I want to find the share of Zr replaced by Sc at which the transverse speed of sound of ZrN (rock salt) reaches 5.4 km/s, within 0.1 km/s, using PBEsol calculations in VASP 6.6.1. For this, I am restricted to runs at 0, 25, 50, 75 and 100 %.

Starting at 0 %, I get 4.6 km/s. My starting point was already at the end of the range, and the result there was too low. That leaves only one direction to go, so the next run was 50 %, which gave 5.5 km/s.

This is within tolerance, so the search ends after two runs. Between the runs, an interpolation puts exactly 5.4 km/s at about 44.4 %.